Task: among 11 crystals with the rock-salt structure, find one with a formation energy of −0.98 eV/atom ± 0.07 eV/atom. Each candidate is calculated separately with RPBE in SIESTA 5.4.2. Previous calculations provide the volume per atom for each candidate, shown in the table.

| candidate | volume per atom (Å³) |
|---|---|
| TiSi | 16.9 |
| ZrN | 12.4 |
| VC | 9.2 |
| ZrC | 13.2 |
| HfN | 12.0 |
| TiGe | 18.3 |
| NiSi | 13.8 |
| HfC | 12.8 |
| AlN | 8.5 |
| GaAs | 20.6 |
| TiN | 9.8 |

In earlier results for crystals with the rock-salt structure, volumes per atom and formation energies mostly rise together: a larger volume per atom, a higher formation energy. The selection follows this trend.

First run: TiN, giving −1.76 eV/atom. The result is below the target. We move to a larger volume per atom and take NiSi (13.8 Å³), which gives 0.10 eV/atom. The linear estimate is a volume per atom of about 11.5 Å³. Of the remaining candidates, HfN comes closest with 12.0 Å³, and it gives −1.74 eV/atom. A straight line through the last two results puts the target at a volume per atom of about 12.7 Å³. Nearest among the rest is HfC (12.8 Å³), which gives −1.00 eV/atom. The crystal fits the target −0.98 eV/atom. The search is finished.